# Biaxial strain in the (100) plane needed for a target density of WMoS4 (Cm)

For WMoS4 (Cm), the density depends on the biaxial strain in the (100) plane. Runs with GFN1-xTB in tblite 0.8.0 find the biaxial strain in the (100) plane that gives 6.99 g/cm³, within 0.02 g/cm³. Only the settings -3.6, -2.4, -1.2 and 0 % can be computed.

The first run, at 0 %, gives 6.57 g/cm³. The value is too low. We know that stretching a crystal usually lowers its density. So we move to -1.2 %. The result is 6.70 g/cm³. A straight line through the last two runs reaches the target at about -3.9 %. The nearest available setting is -3.6 %. It gives 6.98 g/cm³. This is close enough. The search stops.